# Tuning Al6C3N2 (R-3m) to a set lattice parameter a through the pressure

Search for Al6C3N2 (R-3m): at what pressure is the lattice parameter a equal to 3.235 Å, within 0.003 Å? Each run is an r2SCAN calculation in VASP. Runs are available only at 0, 3, 6 and 12 GPa.

First run: 0 GPa, giving 3.253 Å.

The value so far is too high. Since pressure usually shortens the lattice parameters, the next setting is 3 GPa. It gives 3.236 Å. That is close enough to 3.235 Å. Search done after two runs.